Goal: find the biaxial strain in the (100) plane at which the volume per atom of B3PN2 (I-4m2) equals 7.443 Å³ to within 0.030 Å³. Method: AM05 calculations in VASP. Only the following settings can be used in a run: -2, -1, 0, +1 and +2 %.

Run 1 is at −2 % and gives 7.333 Å³.

The next run uses −1 % and gives 7.457 Å³. This choice follows from two facts: the value so far is too low, and stretching a crystal usually gives it more volume.

With 7.457 Å³ at −1 %, the target of 7.443 Å³ is met.